## The shear modulus of crystals of two elements: locating a match

We search among 9 crystals of two elements for one with a shear modulus of 271.1 GPa within 5.0 GPa, computing one candidate after the other with WC in SIESTA.

We start from the mean nearest-neighbour distance of the candidates, which earlier calculations provide and the following table shows.

| candidate | structure | mean nearest-neighbour distance (Å) |
|---|---|---|
| CaTl | CsCl type | 3.3296 |
| TiAl | P4/mmm | 2.8016 |
| HgSe | zinc blende | 2.6860 |
| YAg | CsCl type | 3.0945 |
| FeSi | P2_13 | 2.2666 |
| MgTe | NiAs type | 2.9812 |
| VN | WC type | 2.0517 |
| Al3Ga | Cmmm | 2.8338 |
| Al2In | CdI2 type | 2.9137 |

To choose candidates, we use a trend from earlier results: among crystals of two elements, a larger mean nearest-neighbour distance mostly comes with a lower shear modulus.

A first calculation for TiAl yields 70.2 GPa.

The value lies below the target, so the next candidate has a smaller mean nearest-neighbour distance: VN at 2.0517 Å, giving 273.4 GPa.

With this the target 271.1 GPa is reached, and this crystal is our answer. The search uses two runs.